# Search for the thickness of a film with (100) faces that gives YScSb (P4/nmm) a target density of states near the Fermi level

The thickness of a film with (100) faces is to be found at which YScSb (P4/nmm) has a density of states near the Fermi level of 0.78 states/eV per atom, within 0.01 states/eV per atom. Calculations are done with HSE06 in the unnamed code. Prior to these calculations, all structures had been relaxed with r2SCAN. Calculations are possible at 4.3, 6.4, 8.6 and 10.7 Å and at no other setting.

The search begins at 4.3 Å, which gives 0.96 states/eV per atom. The result from the first run, made at one end of the settings, is too high. The search is thus confined to one side, and 6.4 Å follows. The value obtained is 0.92 states/eV per atom. The step went the right way and fell short, so 8.6 Å is tried next. It gives 0.83 states/eV per atom. The direction was right, the step too short. The next run, at 10.7 Å, gives 0.77 states/eV per atom. The target of 0.78 states/eV per atom is met within the tolerance. The search is complete after four runs.